We want to know the biaxial strain in the (0001) plane for which the minimum direct gap of SiC (wurtzite) comes to 4.00 eV within 0.02 eV. Calculations with PBEsol, carried out in VASP 6.6.1, will tell us. The set of possible settings is fixed: runs can be made at -1.5, -0.75, 0, +0.75 and +1.5 %, but not at any other value.

The first calculation, at 0 %, yields 3.85 eV. The result falls short of the target. To find out which way to move, we need a second run, at -1.5 %, and this one gives 4.04 eV.

One of the runs at -1.5 % and 0 % is above the target and the other below, so we choose -0.75 % between them. The result is 3.94 eV. No available setting meets the target of 4.00 eV. It lies between the results for the neighbouring settings -1.5 % and -0.75 %, yet both miss it by more than the tolerance allows. Of these, -1.5 % comes closest with 4.04 eV, while linear interpolation between them places the target at roughly -1.20 %.

The following table gathers the runs just described, keeping the order in which they were done.

```
strain (%)  minimum direct gap (eV)
0                              3.85
-1.5                           4.04
-0.75                          3.94
```